This search looked for a crystal among 10 crystals of space group I4/mcm that contain ruthenium whose volume per atom was 16.16 Å³ to within 0.50 Å³. Each candidate was calculated separately with PBE in VASP.

The table below gives the known mean atomic mass of each candidate.

| candidate | mean atomic mass (u) |
|---|---|
| Nb8VRu4Sn | 94.08 |
| MgV4Ru | 54.86 |
| CaRuO3 | 37.83 |
| MgRuSn4 | 100.04 |
| Fe4RuSiB2 | 46.77 |
| SrRuO3 | 47.34 |
| InRuSn4 | 115.12 |
| IrRu2 | 131.45 |
| Fe4RuB2P | 47.13 |
| V9Ni2Ru2Ge | 60.76 |

The choice was guided by earlier results for crystals of space group I4/mcm that contain ruthenium: in most of them, a higher mean atomic mass came with a larger volume per atom. The first calculation, for Fe4RuSiB2, gave 10.21 Å³. The value was too low. The search moved to a higher mean atomic mass with Nb8VRu4Sn (94.08 u), which gave 17.18 Å³. The result was above the target, so the next candidate had a lower mean atomic mass. This was MgV4Ru (54.86 u), which gave 16.16 Å³. Its result lay close enough to the target of 16.16 Å³, so this was the crystal that was looked for.